Finding the biaxial strain in the (010) plane that gives Mg2SiGeO6 (Cc) a set mean nearest-neighbour distance

At which biaxial strain in the (010) plane does Mg2SiGeO6 (Cc) reach a mean nearest-neighbour distance of 1.7457 Å, within 0.0010 Å? PBEsol calculations in VASP 6.6.1 answer this. The search is restricted to the settings -2.4, -1.2, 0, +1.2 and +2.4 %.

A first run at 0 % yields 1.7520 Å. So far the value is too high, and stretching a crystal usually moves its atoms apart. This points to −1.2 %, giving 1.7478 Å.

Right direction, not far enough, so −2.4 % is next: 1.7430 Å. Result: no setting found. 1.7457 Å falls between the values for −2.4 % and −1.2 %. Closest: −1.2 % (1.7478 Å). Straight-line estimate: about −1.7 %.